Calculations with PBEsol, done in VASP, are used to find the pressure at which the volume per atom of Ru (hcp) comes to 12.948 Å³, within a tolerance of 0.020 Å³. For reference, the available settings are 0, 2.5, 5, 7.5 and 10 GPa, and no others.

We begin at 0 GPa, which gives 13.313 Å³. So far the result is too high, and pressure lowers the volume per atom. The search therefore continues with 2.5 GPa, and the value becomes 13.220 Å³.

A straight line through the last two runs reaches the target at about 9.8 GPa. The nearest available setting is 10 GPa, which gives 12.960 Å³. This falls within the tolerance, so the search is complete.